At which biaxial strain in the (0001) plane does GaInCu2O4 (P-3m1) reach a strain normal to the plane of -0.6 %, within 0.1 %? This is determined by calculations with PBE in VASP. Runs exist for -2.4, -1.2, +1.2 and +2.4 % only. Other settings are not covered.

Run 1: -1.2 %, result 0.6 %. The current value is too high. Since a crystal that is stretched in a plane usually gets thinner across it, the next setting is +2.4 %, which gives -1.3 %.

Fitting a straight line to the last two results puts the target near +1.1 %. The run at +1.2 %, the closest available setting, gives -0.6 %. This is within the tolerance, and the search ends.

Each run is given below, in the sequence in which it was carried out.

| strain (%) | normal strain (%) |
|---|---|
| -1.2 | 0.6 |
| 2.4 | -1.3 |
| 1.2 | -0.6 |